### Adjustment of pressure to reach a target c-axis product of resistivity and mean free path in NbN (WC type)

Calculations with PBEsol in VASP are used to find the pressure at which the c-axis product of resistivity and mean free path of NbN (WC type) comes to 72.65 ×10⁻¹⁶ Ω m², to within 0.06 ×10⁻¹⁶ Ω m². Calculations are available only at 0, 1.5, 3 and 4.5 GPa.

Starting at 0 GPa, the calculation gives 74.87 ×10⁻¹⁶ Ω m². A value that is too high at the very edge of the range leaves only one direction open. Accordingly, 3 GPa is tried next, with a result of 72.65 ×10⁻¹⁶ Ω m². This lies within the tolerance, and no further runs are required.